**The surface energy across films that contain nitrogen: locating a target value**

Objective: one of 14 films that contain nitrogen with a surface energy of 2.12 J/m², to within 0.06 J/m². Method: SevenNet-l3i5+D3(BJ) in SevenNet, one candidate per run. Earlier calculations give the mean nearest-neighbour distance of each candidate:

```
candidate         crystal structure    film  mean nearest-neighbour distance (Å)
Al5GaN6(10-10)                 P31m   9.4 Å                               1.8515
MgGeN2(11-20)                  P3m1   8.0 Å                               1.8715
Hf2N2O(101)                  I4/mmm   7.4 Å                               1.9993
YSc2In3N6(100)                 C2/m  20.9 Å                               2.2762
ScAl3N4(010)                     Cm   4.8 Å                               1.8603
GdY2N3(11-20)                 P-3m1   5.2 Å                               2.3483
WN2(11-20)                    P-6m2   4.3 Å                               1.5617
Si3N4(0001)                  P6_3/m   7.3 Å                               1.6768
YSc2In2N5(100)                 C2/m   4.7 Å                               2.1015
Os2P2NCl(010)                    Pc  16.8 Å                               2.0514
AlN(10-10)                 wurtzite  13.5 Å                               1.8529
SiGeN2O(010)                     Cm   6.0 Å                               1.6889
ScGaIn2N4(11-20)               R-3m   8.0 Å                               2.1241
Ga3AlN4(010)                     Cm   6.4 Å                               1.8696
```

Earlier results for films that contain nitrogen show that a larger mean nearest-neighbour distance mostly accompanies a lower surface energy. This trend guides the choice of candidates.

1. Starting with Al5GaN6(10-10), the surface energy is 2.69 J/m².
2. This is above the target, so the next candidate has a larger mean nearest-neighbour distance: Hf2N2O(101), with a mean nearest-neighbour distance of 1.9993 Å. It gives 1.10 J/m².
3. Assuming a straight line through the last two results, the target lies at a mean nearest-neighbour distance of about 1.9045 Å. MgGeN2(11-20) (1.8715 Å) is closest and yields 1.46 J/m².
4. The last value lies below the target. Moving to a smaller mean nearest-neighbour distance, AlN(10-10) (1.8529 Å) is calculated, and 2.61 J/m² is obtained.
5. The next candidate, Ga3AlN4(010), has a larger mean nearest-neighbour distance of 1.8696 Å, chosen because the last result was too high. Its result is 2.14 J/m².

This is the crystal that was sought, and the search ends.